TaPbSe2 (P-6m2): pressure required for a given density

Calculations with PBEsol in GPAW 26.7.0 were used to find at which pressure the density of TaPbSe2 (P-6m2) came to 10.068 g/cm³, within 0.030 g/cm³. Only the settings 0, 1, 2, 3 and 4 GPa were open to calculation.

At 1 GPa, the starting point, the result was 9.704 g/cm³. The value so far was too low. Since pressure raises the density, the next run used 3 GPa, which gave 9.957 g/cm³. A linear estimate from the last two runs gave about 3.9 GPa, and the calculation was therefore made at 4 GPa, the nearest setting, yielding 10.076 g/cm³. This met the tolerance, and the search stopped after three runs.

All runs were recorded in the table below, in the order in which they were carried out.

```
pressure (GPa)  density (g/cm³)
1                         9.704
3                         9.957
4                        10.076
```